At what biaxial strain in the (001) plane does SiO2 (I-42d) reach a band gap of 5.89 eV, within 0.01 eV? Calculations with PBE in GPAW 26.7.0 can answer that, as follows. All structures used here come from an earlier relaxation with r2SCAN. Of all the settings one might want, only 0, +0.75, +1.5 and +2.25 % can actually be computed.

A first run at 0 % comes out at 5.94 eV. The first run used a setting at one end of the range, and its value came out too high. That leaves only the settings on one side, so the next run uses +1.5 %. It gives 5.85 eV. The linear estimate from the last two runs is about +0.83 %. The nearest setting I can use is +0.75 %, and it gives 5.89 eV. That falls within the tolerance around the target, which ends the search.